### Worked example: which pressure yields the wanted minimum optical phonon frequency for Ge4TeSe3 (R3m)

We want the pressure at which Ge4TeSe3 (R3m) has a minimum optical phonon frequency of 50.6 cm⁻¹. A deviation of up to 1.0 cm⁻¹ is acceptable. The calculations use PET-OMAD-S in UPET. The allowed settings are 0, 2, 4 and 8 GPa, and no others.

We begin at 0 GPa. The result is 55.8 cm⁻¹. The first setting lies at the end of the range. Its value is too high. So the search continues on the one side that is left, with 2 GPa. This gives 54.2 cm⁻¹. The linear estimate is 6.5 GPa. Of the available settings, 8 GPa is nearest. It yields 36.2 cm⁻¹. From the last two points, a straight line predicts the target at roughly 3.2 GPa. We choose 4 GPa, which is closest. The result is 51.0 cm⁻¹. The value matches the target within the tolerance. The search is complete after four runs.